This entry records a search among 12 crystals that contain silicon for a density of 2.37 g/cm³, within 0.20 g/cm³. I run SevenNet-l3i5 in SevenNet for one candidate at a time.

I already have the mean atomic mass for all candidates, as follows.

| candidate | structure | mean atomic mass (u) |
|---|---|---|
| Si3Sn4C | P3m1 | 71 |
| SiGe2 | P3m1 | 58 |
| BaZn4Si3 | P4/mmm | 60 |
| Co2Ni3Si10 | I4/mmm | 38 |
| Si3SnC4 | Amm2 | 31 |
| Sr2Si | Pnma | 68 |
| SiO2 | C2 | 20 |
| HfSiC2 | P3m1 | 58 |
| Si2GeSnSe8 | Imm2 | 73 |
| KScSiO4 | P6_3 | 25 |
| NiPtSi2 | Pmc2_1 | 77 |
| Hf3Si2Ge2SnO16 | C2 | 46 |

I rely on a trend seen in earlier results for crystals that contain silicon: those with a higher mean atomic mass mostly have a higher density.

Starting with SiGe2, I obtain a density of 4.27 g/cm³. The result is too high. Next is Co2Ni3Si10, whose mean atomic mass is lower at 38 u, and it gives 4.86 g/cm³. Co2Ni3Si10 did not behave as the rule of thumb predicts and moved the value away from the target. I conclude that the mean atomic mass is not everything and continue. To bring the value down I go to a lower mean atomic mass: SiO2 at 20 u gives 1.90 g/cm³. The last two results define a straight line that reaches the target at a mean atomic mass of about 23 u. Of the candidates not yet calculated, KScSiO4 (25 u) is closest, and its result is 2.39 g/cm³. This is the crystal I was looking for.